We screen 12 crystals that contain zirconium for a minimum direct gap of 4.3 eV, with a tolerance of 0.1 eV. Each calculation uses PBEsol in VASP 6.6.1 and treats a single candidate. The table gives the formation energy of the candidates, taken from earlier calculations.

```
candidate          formation energy (eV/atom)
ZrHfSn2O6 (P4mm)                      -2.5563
Ba3Zr2O7 (I4/mmm)                     -3.2740
ZrTi3O8 (Immm)                        -3.2108
BaSrZr2O6 (P-6m2)                     -2.9851
LuZrNO2 (Pmma)                        -2.4158
ZrTiSi2O8 (I-4m2)                     -3.0685
Zr2TiO6 (I4/mmm)                      -3.2841
Zr3SnO8 (R-3)                         -2.9758
ZrSi2C3 (P6_3mc)                      -0.0378
ZrHf2SiO8 (C222)                      -3.3025
ZrHfO4 (Pban)                         -3.5922
ZrHf2Ge2O10 (R3m)                     -2.5896
```

Earlier results for crystals that contain zirconium show that a higher formation energy mostly goes with a smaller minimum direct gap. This trend guides the choice of candidates. The first candidate is ZrTi3O8. Its minimum direct gap comes out as 2.1 eV. The result is too low. We therefore pick a crystal with a lower formation energy: ZrHfO4, at -3.5922 eV/atom. It gives 4.3 eV. The target, 4.3 eV, is thus met by this crystal. In total the search took two runs.